I used r2SCAN in VASP to find which of 11 crystals of space group Cmmm that contain oxygen reaches a maximum zone-centre phonon frequency without LO shift of 808.85 cm⁻¹. The tolerance was 5.00 cm⁻¹, and each run covered one candidate.

I looked up the bulk modulus for each candidate in earlier calculations. The table below lists them.

```
candidate  bulk modulus (GPa)
Si2SnPbO8              238.72
HfSi2SnO8              264.53
GeSn3O8                226.05
Si3GeO8                296.12
ZrGeO4                 227.76
ScNbO4                 202.03
SnSiO4                 259.69
TiSi3O8                287.90
SiGeO4                 283.04
GeSnO4                 230.39
TiSiO4                 270.79
```

Earlier results for crystals of space group Cmmm that contain oxygen show that those with a higher bulk modulus mostly have a higher maximum zone-centre phonon frequency without LO shift. I used that to choose among the candidates.

1. SnSiO4 came first. Its maximum zone-centre phonon frequency without LO shift is 859.24 cm⁻¹.
2. That is too high. So the next candidate has a lower bulk modulus: GeSnO4, at 230.39 GPa. It gives 808.16 cm⁻¹.

So this is the crystal that meets 808.85 cm⁻¹.